Which of 11 crystals that contain oxygen has a minimum direct gap of 4.796 eV, within 0.200 eV? We calculate the minimum direct gap for one candidate at a time, using HSE06 in the unnamed code.

We already have the volume per atom for each candidate from earlier calculations. Here they are.

| candidate | volume per atom (Å³) |
|---|---|
| Sr2TiO4 (I4/mmm) | 13.501 |
| TeO2 (P4_12_12) | 15.364 |
| ScGaO3 (Pmn2_1) | 11.543 |
| PNO (I2_12_12_1) | 12.664 |
| BaNb6O16 (Amm2) | 13.045 |
| HfTi3O8 (Immm) | 10.860 |
| PbZrO3 (R3m) | 14.660 |
| Li2O (Pnma) | 7.539 |
| MgZrO3 (Imma) | 11.757 |
| SrBi2O6 (P-31m) | 15.931 |
| Sb2SeO2 (I4/mmm) | 16.687 |

Earlier results for crystals that contain oxygen show a trend. Those with a larger volume per atom mostly have a smaller minimum direct gap. I used this to choose the next candidate.

Our first candidate is Li2O, with a calculated minimum direct gap of 7.512 eV.

The value is too high, so the next crystal needs a larger volume per atom. We try ScGaO3 (11.543 Å³) and get 4.777 eV.

This is within the tolerance of the target. So this is the crystal we were looking for.